A target substitution energy among bismuth-doped crystals

The task is to find which of 12 bismuth-doped crystals has a substitution energy of 1.447 eV, within 0.100 eV. The substitution energy is calculated with PBE+D3(BJ) in VASP 6.6.1, one candidate at a time.

The following table gives, for each candidate, the change in volume per atom obtained in earlier calculations.

| candidate | crystal structure | defect | change in volume (%) |
|---|---|---|---|
| Sb2Te2S | P1 | Bi-doped, cell of 30 atoms | 0.7 |
| WMo3Se7S | P3m1 | Bi-doped, cell of 36 atoms | 1.2 |
| PtSnSe3S | P3m1 | Bi-doped, cell of 24 atoms | 2.1 |
| Sn4SeS7 | Pm | Bi-doped, cell of 24 atoms | 1.2 |
| W2Mo2Se7S | P3m1 | Bi-doped, cell of 36 atoms | 3.4 |
| Hf3Ta2Se4S6 | P3m1 | Bi-doped, cell of 45 atoms | 0.4 |
| ZrSnSeS3 | P3m1 | Bi-doped, cell of 24 atoms | 1.4 |
| In4TeSe2S | P3m1 | Bi-doped, cell of 32 atoms | -0.6 |
| ReMoSn2S8 | Pmm2 | Bi-doped, cell of 24 atoms | 1.2 |
| Te | P3_121 | Bi-doped, +1.2% biaxial strain in the (0001) plane, cell of 27 atoms | -0.7 |
| MoTeSe | P-3m1 | Bi-doped, cell of 24 atoms | 1.2 |
| TaSn2Se6 | P-3m1 | Bi-doped, cell of 36 atoms | 0.8 |

Within bismuth-doped crystals, earlier results show a larger change in volume per atom mostly paired with a higher substitution energy, and this is what guides the choice here.

We begin with Bi-doped ZrSnSeS3 and obtain 1.214 eV. Since the value is too low, the next candidate is Bi-doped PtSnSe3S, with a larger change in volume per atom of 2.1 %. Its result is 1.402 eV. Its result lies within the tolerance of the target, so this is the crystal sought, found after two runs.